This search looked among 10 crystals of space group R3m for one with a Debye temperature of 332.0 K, within 20.0 K. Candidates were calculated one after another using MACE-MPA-0 in MACE 0.3.16.

The following table lists the mean atomic mass of each candidate, which was known before any calculation.

```json
[
  {"candidate": "Si13Ge", "mean atomic mass (u)": 31.3},
  {"candidate": "Al2PN", "mean atomic mass (u)": 24.7},
  {"candidate": "Al4Bi3AsO12", "mean atomic mass (u)": 50.1},
  {"candidate": "Si7GeSnC7", "mean atomic mass (u)": 29.5},
  {"candidate": "ScAlO3", "mean atomic mass (u)": 24.0},
  {"candidate": "SrEuTeSe", "mean atomic mass (u)": 111.5},
  {"candidate": "Zr3Ta4C7", "mean atomic mass (u)": 77.3},
  {"candidate": "Si9C5", "mean atomic mass (u)": 22.3},
  {"candidate": "ZrHfNO", "mean atomic mass (u)": 74.9},
  {"candidate": "InBSbAs", "mean atomic mass (u)": 80.6}
]
```

Earlier results for crystals of space group R3m showed that those with a higher mean atomic mass mostly had a lower Debye temperature. This guided the choice of candidates.

SrEuTeSe was taken as the first candidate. Its Debye temperature was 218.9 K. The value fell short of the target, so the search moved to a lower mean atomic mass, taking InBSbAs (80.6 u). It gave 223.7 K. Since the value was too low, Al4Bi3AsO12 was calculated next, as its mean atomic mass of 50.1 u was lower. The result was 333.2 K. This crystal satisfied the target within the tolerance, and no further candidates were checked.